# Picking out one of the crystals that contain hydrogen by its density

Which of these 13 crystals that contain hydrogen has a density of 2.09 g/cm³, within 0.10 g/cm³? I calculated the density one candidate at a time with SCAN in VASP. The candidates, with their mean atomic mass, which is known already:

```
candidate                  mean atomic mass (u)
CsHF2 (I4/mcm)                               43
CsKB6H6 (F-43m)                              17
SrAlSnH (P3m1)                               59
SiH2S (P4/mmm)                               16
CaNiH3 (cubic perovskite)                    20
CaHBr (P6_3/mmc)                             40
KMgH3 (cubic perovskite)                     13
AlH2F (P4/mmm)                               12
BaH2 (fluorite)                              46
ZnAuH2 (P4/mmm)                              66
La2HS2F (P-6m2)                              60
CaHCl (P6_3/mmc)                             26
SiH2Se (P4/mmm)                              27
```

For crystals that contain hydrogen, previous results show the density is mostly higher where the mean atomic mass is higher. We use this to pick the next candidate.

1. First candidate: La2HS2F. Its density comes out at 5.32 g/cm³.
2. That's too high, so next is a crystal with a lower mean atomic mass: SiH2Se, at 27 u. It gives 3.37 g/cm³.
3. Too high. Going to a lower mean atomic mass, I picked AlH2F (12 u), which gives 1.96 g/cm³.
4. The last two results, joined by a straight line, point to a mean atomic mass of about 13 u. Among the candidates left, KMgH3 is nearest, with 13 u, and gives 1.76 g/cm³.
5. Against the rule of thumb, KMgH3 moved away from the target. Mean atomic mass is a guide, not the whole story. Since the value falls short of the target, SiH2S follows, with a higher mean atomic mass of 16 u. It yields 2.13 g/cm³.

That is the one. Finished after five runs.